This section determines the biaxial strain in the (010) plane at which HfGe2N4 (Pm) attains a band gap of 2.187 eV, within 0.030 eV, using HSE06@PBE calculations carried out in GPAW. Geometries were taken from an earlier relaxation with PBEsol. Calculations are available at 0, +1.5, +3 and +4.5 % and at no other settings.

At +3 %, the starting point, the result is 2.445 eV. Too high as it stands, the result leaves open which direction to take, so a second calculation follows at 0 %. It yields 2.751 eV. A straight line through the last two runs reaches the target at about +5.5 %. The nearest available setting is +4.5 %, which gives 2.202 eV. Since this falls within the tolerance, the search is complete.